Which of 9 crystals of space group I4/mmm has an elastic constant C11 of 73 GPa, within 10 GPa? We calculate the elastic constant C11 one candidate at a time with PET-OMat-S in UPET.

Earlier calculations give the mean nearest-neighbour distance of each candidate. They are listed below.

| candidate | mean nearest-neighbour distance (Å) |
|---|---|
| Al2Ni5Pd | 2.545 |
| Ti2Nb3N5 | 2.154 |
| Ni2Mo | 2.526 |
| CaMnPb2 | 3.086 |
| TiMo8 | 2.720 |
| Co2NiMo2 | 2.528 |
| Au5Pd3 | 2.864 |
| CaLaIn2 | 3.285 |
| CoPt2Si6 | 2.417 |

Among crystals of space group I4/mmm, mean nearest-neighbour distance and elastic constant C11 mostly move in opposite directions: a larger mean nearest-neighbour distance tends to mean a lower elastic constant C11. This guides our choice. The search begins with Ni2Mo. The result is 190 GPa. Since the result is too high, the next candidate has a larger mean nearest-neighbour distance: Au5Pd3, at 2.864 Å, giving 179 GPa. This is too high, so we pick a crystal with a larger mean nearest-neighbour distance: CaMnPb2, at 3.086 Å. It gives 65 GPa. That is the crystal we were after. The search ends.